The aim is to find the pressure for which KCaNbWO6 (F-43m) has a lattice parameter a of 7.8929 Å, with a tolerance of 0.0060 Å. Each run is a calculation with PBE in Quantum ESPRESSO. Keep in mind that runs exist for 0, 2.5, 5, 7.5 and 10 GPa only.

The first run, at 5 GPa, gives 7.9218 Å. Given that the value is too high and that pressure usually shortens the lattice parameters, the appropriate next setting is 7.5 GPa. It yields 7.8913 Å.

With this result the target of 7.8929 Å is met, and the search ends. An interpolation between the runs suggests that exactly 7.8929 Å corresponds to about 7.37 GPa.